My aim was to find a crystal among 11 crystals that contain tin with a density of 5.009 g/cm³, allowing a deviation of 0.200 g/cm³. Each candidate was calculated separately with r2SCAN in VASP. The candidates and their known mean atomic mass are given in the following table.

```
candidate     structure  mean atomic mass (u)
HfTaSnO6           Imm2                  63.8
CdSiGeSnO7           P1                  40.3
WMo2Sn6            C222                 120.9
Ba2Sr2Si5Sn3         Cm                  78.9
Mg3Sn2As2O2      I4/mmm                  54.7
Si4Ge5Sn             Cm                  59.4
Lu2Au2GeSn         P3m1                 155.9
SiSn2Pb           P-4m2                 118.2
Sc2Al2Sn         P4/mbm                  52.5
CuAgAu4Sn6         P3m1                 139.3
SiSn2C5             R3m                  40.7
```

My choice was guided by a trend in earlier results for crystals that contain tin: those with a higher mean atomic mass mostly also have a higher density.

The first candidate I calculated was Lu2Au2GeSn, and its density came out as 12.094 g/cm³. To bring the result down, I went to Mg3Sn2As2O2, which has a lower mean atomic mass (54.7 u). Its result was 5.101 g/cm³. This crystal matches the target of 5.009 g/cm³ within the tolerance, which ended my search.